Question: which biaxial strain in the (110) plane brings the density of NbAs (I4_1md) to 8.017 g/cm³, within 0.030 g/cm³? We use PBEsol calculations in GPAW to find out. The available settings are -2, -1, 0, +1 and +2 %. No other values can be used.

The search starts at 0 %, with a result of 8.133 g/cm³. So far the result is too high. We use a known fact here: stretching a crystal usually lowers its density. This points to +2 %, which gives 7.880 g/cm³. A straight line through the last two runs reaches the target at about +0.9 %. The nearest available setting is +1 %. It gives 8.005 g/cm³. This is close enough to 8.017 g/cm³. We stop after three runs.